We search 13 crystals of space group I-4m2 for one with an effective electron mass of 0.73 mₑ, give or take 0.05 mₑ, running PBEsol in GPAW for one candidate at a time. For each candidate, the band gap is already known from earlier calculations. The table collects these values.

```
candidate    band gap (eV)
Al2InAs3             0.989
NbInGe2O8            3.133
LaYV2O8              2.934
MgCd2SeS2            1.302
Zn8Te4Se3S           0.884
LuYV2O8              2.876
CsRbSnI2Br4          0.574
ScTaSi2O8            3.642
Zr2SiPbO8            2.178
RbMnCuS2             1.210
MgZn2Se3             1.586
Al2GaSb3             0.731
KInF4                4.084
```

Within crystals of space group I-4m2, earlier results show that a larger band gap mostly means a larger effective electron mass. The search relies on this rule for these crystals only.

We begin the search at Al2InAs3, which yields 0.07 mₑ. Below target, so a larger band gap is next: Zr2SiPbO8 (2.178 eV) gives 0.73 mₑ. That settles it. This crystal is the one sought, found after two runs.